### A crystal with a target static permittivity among crystals of space group P4/mmm

Among 11 crystals of space group P4/mmm, the aim is one with a static permittivity of 11.1, within 0.6. Candidates are calculated one after another with PBE in Quantum ESPRESSO 7.5.

Below is the band gap of each candidate, taken from earlier calculations.

| candidate | band gap (eV) |
|---|---|
| K2IBr | 3.1 |
| LiMg6GaO8 | 2.5 |
| K2BrCl | 4.6 |
| CsKCl2 | 4.6 |
| Mg2SeS | 2.1 |
| CsRbF2 | 5.1 |
| ScHF2 | 3.1 |
| Ag2BrCl | 0.6 |
| Cs2HBr | 2.9 |
| Na2BrCl | 4.4 |
| Ba3ZrSn2O9 | 1.2 |

Earlier results for crystals of space group P4/mmm show that those with a larger band gap mostly have a lower static permittivity. I used this to choose the candidates.

The search begins with Ba3ZrSn2O9, whose static permittivity is 33.5. The value is too high, so a larger band gap is needed. CsRbF2, at 5.1 eV, gives 11.1. That meets the target of 11.1, and the search stops after two runs.